## Target density of IrRu (WC type): scan over biaxial strain in the (0001) plane

Calculations with r2SCAN+rVV10 in VASP 6.6.1 were used to find the biaxial strain in the (0001) plane giving IrRu (WC type) a density of 18.13 g/cm³, within 0.04 g/cm³. Only the settings -3, -2, -1 and 0 % were available for the runs.

At 0 %, the first run gave 17.61 g/cm³. Because stretching a crystal usually lowers its density and the value so far was too low, the setting -1 % was tried next. It gave 17.87 g/cm³.

The last two runs, joined by a straight line, met the target near -2.0 %. The next run used -2 %, as near as was available, and gave 18.13 g/cm³. With this the target was reached within the tolerance. The search took three runs in total.

The following table lists the runs in the order they were made.

```
strain (%)  density (g/cm³)
0                     17.61
-1                    17.87
-2                    18.13
```